This search runs through 12 crystals of space group Cm that contain sulfur one by one. It stops at an effective hole mass of 0.399 mₑ, within 0.020 mₑ. All calculations use rev-vdW-DF2 in VASP.

Known values of the band gap, from earlier calculations, are as follows:

\begin{tabular}{lr}
\hline
candidate & band gap (eV) \\
\hline
ZnPbS2 & 1.1 \\
AlIn7S8 & 0.9 \\
W2MoSe2S4 & 0.9 \\
In2SeS & 0.8 \\
W2SeS3 & 1.0 \\
Ge4Se3S & 0.7 \\
BiSbTeSeS & 0.4 \\
Ge6Sn2Se7S & 0.6 \\
Ga2SeS & 0.9 \\
W3Se5S & 0.9 \\
Ge4TeSe2S & 0.6 \\
Al2SeS & 1.5 \\
\hline
\end{tabular}

Among crystals of space group Cm that contain sulfur, a larger band gap mostly goes with a larger effective hole mass. Earlier results show this. The choice of candidate follows it.

W3Se5S is calculated first. It gives 0.869 mₑ. The result is too high. Next is Ge6Sn2Se7S, with a smaller band gap (0.6 eV). It gives 0.303 mₑ. Fitting a straight line to the last two points gives a band gap of about 0.7 eV. Ge4Se3S, at 0.7 eV, is the nearest match left. It yields 0.414 mₑ. This is the crystal sought. The search ends.